Among 11 elemental crystals, we look for a Young's modulus of 381 GPa, allowing 10 GPa. Candidates are calculated one after another with revPBE in SIESTA.

Earlier calculations give the mean nearest-neighbour distance of each candidate, listed below.

\begin{tabular}{lr}
\hline
candidate & mean nearest-neighbour distance (Å) \\
\hline
Ti (fcc) & 2.9317 \\
Si (P6\_3/mmc) & 2.3801 \\
C (P6\_3/mmc) & 1.5539 \\
Pt (fcc) & 2.8158 \\
Mg (hcp) & 3.1890 \\
Pd (fcc) & 2.8003 \\
Ba (bcc) & 4.2280 \\
Ni (fcc) & 2.5073 \\
Mo (bcc) & 2.7479 \\
V (bcc) & 2.6157 \\
Sr (bcc) & 4.0965 \\
\hline
\end{tabular}

For elemental crystals, earlier results suggest that the Young's modulus is mostly lower where the mean nearest-neighbour distance is larger, and the search follows this trend.

The first result, for Sr, is 29 GPa. The value is too low, and Mg, having a smaller mean nearest-neighbour distance of 3.1890 Å, is therefore examined. It gives 51 GPa. Since the value falls short, we try Si, whose mean nearest-neighbour distance is smaller at 2.3801 Å. It gives 149 GPa. The result is below the target. Next is C, with a smaller mean nearest-neighbour distance of 1.5539 Å, giving 1079 GPa. After four runs, the search ends without a match. The results so far, together with the rule guiding the search, place the wanted mean nearest-neighbour distance between 1.5539 Å and 2.3801 Å, but none of the untried candidates falls in that range. The closest result was that of Si, at 149 GPa.